The search asks which of 14 crystals of space group I4/mmm that contain arsenic has a density of 4.0 g/cm³, within 0.1 g/cm³. The density is calculated with r2SCAN in VASP, one candidate at a time.

Before any calculation of the target property, the mean atomic mass of every candidate was already available, as listed below.

| candidate | mean atomic mass (u) |
|---|---|
| BaCu2As2 | 83 |
| Sr4As2O | 74 |
| BaRu2As2 | 98 |
| CaCo2As2 | 62 |
| La2As | 118 |
| CaPd2As2 | 81 |
| BaNi2As2 | 81 |
| KCo2As2 | 61 |
| BaBe2As2 | 61 |
| Ca2ZnAs2 | 59 |
| Na5Cd2As3 | 56 |
| RbCo2As2 | 71 |
| La2AsO2 | 77 |
| CaNi2As2 | 61 |

Since earlier results for crystals of space group I4/mmm that contain arsenic show that those with a higher mean atomic mass mostly also have a higher density, the mean atomic mass served as a guide in choosing the next candidate. The search begins with CaPd2As2, and the calculation gives 7.1 g/cm³. Since the value lies above the target, the search moves to a lower mean atomic mass and takes Na5Cd2As3 (56 u), which yields 4.0 g/cm³. That result matches the target of 4.0 g/cm³, so this crystal is the one that was sought.